### A search for a target minimum optical phonon frequency of TaN (WC type) by adjusting the strain along [1-100] under uniaxial stress

At which strain along [1-100] under uniaxial stress does the minimum optical phonon frequency of TaN (WC type) come to 472 cm⁻¹, within 2 cm⁻¹? This is answered with calculations using vdW-DF in SIESTA. At settings other than 0, +0.8, +1.6 and +2.4 %, no runs could be done.

The search begins at +1.6 %, and the result there is 481 cm⁻¹.

Too high so far, and with only one run the direction is not known. A second run at 0 % gives 502 cm⁻¹.

The last two runs give a linear estimate of about +2.29 %. The nearest setting to this is +2.4 %, where the result is 472 cm⁻¹.

The difference from the target is within the tolerance, and the search was complete after three runs.